The task was to find, by calculation with HSE03 in VASP, the biaxial strain in its plane at which SnS (single layer) has an ionisation energy of 4.629 eV within 0.009 eV. Before these calculations, the structures had been relaxed with PBEsol. I should say that runs are possible at -0.75, 0, +0.75 and +1.5 % and at nothing in between.

The first run was at +0.75 %, with a result of 4.739 eV. This is above the target, but a single run doesn't show which way to move. A second run at -0.75 % gave 4.628 eV. That meets the target within the tolerance, so there was no need to go further. In all, the search used two runs.